Finding a crystal with a chosen longitudinal speed of sound among crystals that contain gallium

We have 11 crystals that contain gallium and want the one whose longitudinal speed of sound is 6.4 km/s, give or take 0.1 km/s. Each candidate is calculated separately with MACE-MPA-0 in MACE 0.3.16. For each candidate, the mean nearest-neighbour distance is known from earlier work. The table lists them.

| candidate | mean nearest-neighbour distance (Å) |
|---|---|
| AlGaB2As4 (P-42m) | 2.24 |
| AlGaInSb2As (C2) | 2.60 |
| Al3Ga3In2N8 (P-4) | 1.96 |
| Ga5As3P2 (Imm2) | 2.41 |
| GaIn3As3P (Amm2) | 2.54 |
| Mg3AlGaO6 (R3m) | 1.96 |
| AlGaSe3 (R3c) | 2.52 |
| Ga2Ag2TeSe3 (Fmm2) | 2.55 |
| ScGaIn2O6 (P-6m2) | 2.06 |
| AlGa2In2As5 (Cm) | 2.52 |
| AlGa3Sb3As (Cm) | 2.59 |

What helps in picking candidates is that, for crystals that contain gallium, earlier results mostly pair a larger mean nearest-neighbour distance with a lower longitudinal speed of sound.

1. The first candidate is Ga2Ag2TeSe3, and its longitudinal speed of sound comes out at 3.3 km/s.
2. Too low. A smaller mean nearest-neighbour distance should help, so Mg3AlGaO6 is next, with a mean nearest-neighbour distance of 1.96 Å, and it gives 7.6 km/s.
3. Drawing a straight line through the last two points, the target sits near a mean nearest-neighbour distance of 2.12 Å. The closest remaining crystal is ScGaIn2O6, at 2.06 Å, which gives 6.4 km/s.

So this crystal is the one, found after three runs.